The task was to determine at which biaxial strain in the (0001) plane RbC8 (P6/mmm) has an in-plane stress of −12.2 GPa to within 1.0 GPa. I answered it with PET-MAD-S 1.6 runs in UPET. The available settings are limited to -2, -1, +1 and +2 %, and I have no runs at any other value.

I began with a run at −1 %, which gave −5.7 GPa. The value so far is too high. Since more stretching needs more tensile stress, I moved to −2 %, which gave −12.4 GPa. With −12.4 GPa at −2 %, the target of −12.2 GPa is met after two runs.